### LaTe (rock salt): finding the right share of Te replaced by P for a target shear modulus

Take LaTe (rock salt). Which share of Te replaced by P gives it a shear modulus of 45 GPa, to within 1 GPa? We'll find out by running PBEsol in VASP. We can't pick any setting we like. We can run at 25, 50, 75 and 100 %, and only there.

Let's begin at 50 %. We get 38 GPa.

That's too low. One run doesn't tell us which way to go. So we try 75 % next. It gives 43 GPa.

Good direction. Not enough, though. We push on to 100 % and get 46 GPa.

That is close enough to 45 GPa. The search is done after three runs.

Interpolated between the runs, the setting for exactly 45 GPa is about 91.7 %.